Which share of Be replaced by Mg gives Be5CdTe6 (P31m) an electronic permittivity of 6.96, within 0.09? Runs with r2SCAN in the unnamed plane-wave code are used to find it. Runs are available only at 0, 20, 60, 80 and 100 %.

At 60 %, the first run gives 5.97. The value falls short of the target. With only one run the direction is unclear. At 20 %, the second run gives 6.63.

The result is closer but not yet there. A run further on, at 0 %, gives 7.01. The target of 6.96 is reached within the tolerance. The search ends here after three runs. Between the runs, interpolation gives about 2.6 % for exactly 6.96.